The question here is which of 11 crystals of three elements has a minimum direct gap of 3.823 eV, within 0.100 eV, where the minimum direct gap is calculated with LDA in ABINIT 10.8.3 one candidate at a time. These calculations start from structures that had already been relaxed with PBEsol.

Each candidate's mean atomic mass is known in advance, as shown in the following table.

| candidate | structure | mean atomic mass (u) |
|---|---|---|
| ScInO3 | R3c | 42 |
| RbLiSe | P4/nmm | 57 |
| WTeO6 | P4/mmm | 51 |
| NaBiS2 | I4_1/amd | 74 |
| Li7SbO6 | R3 | 19 |
| LiHO | R3m | 8 |
| TaAlO4 | I4_1md | 45 |
| KInTe2 | I4/mcm | 102 |
| TiSi5C6 | P3m1 | 22 |
| HfGeO4 | Cmmm | 53 |
| LiTaSe3 | R3c | 85 |

The choice is guided by a pattern seen in earlier results for crystals of three elements: a higher mean atomic mass mostly comes with a smaller minimum direct gap.

The search begins with LiHO, at 4.721 eV. That is too high, so a crystal with a higher mean atomic mass is next: TiSi5C6, whose mean atomic mass is 22 u. It gives 1.204 eV. Drawing a straight line through the two latest results suggests a mean atomic mass of roughly 12 u. The closest remaining crystal is Li7SbO6, at 19 u, which yields 3.768 eV. Since the result agrees with the target value, 3.823 eV, within the tolerance, this is the crystal we wanted.